At what share of Ba replaced by Sr does the volume per atom of Ba5Ta2Nb2O15 (P-3m1) reach 14.585 Å³, to within 0.050 Å³? We answer this with calculations using SevenNet-l3i5+D3(BJ) in SevenNet 0.13.0. It should be borne in mind that the computations are limited to 0, 40, 60, 80 and 100 %.

A first calculation at 40 % yields 14.187 Å³. We are below the target, but with only one point we cannot say which way to move. A run at 0 % gives 14.611 Å³. We are within the tolerance, so the search is complete.